We search for the biaxial strain in the (0001) plane that brings the volume per atom of Al4Ni2AgRu (R-3m) to 14.21 Å³. The tolerance is 0.03 Å³. All runs use PBE in VASP. We can run at 0, +1.2, +2.4 and +3.6 %. No other settings are possible.

The search begins with a run at 0 %, which gives 13.55 Å³.

The value so far is too low. We know that stretching a crystal usually gives it more volume. This points to +1.2 % as the next setting. It gives 13.75 Å³.

A straight line through the two latest points suggests +4.0 %. Running at +3.6 %, as close as the settings allow, gives 14.22 Å³.

This is within the tolerance of the target, 14.21 Å³. The search ends here, after three runs.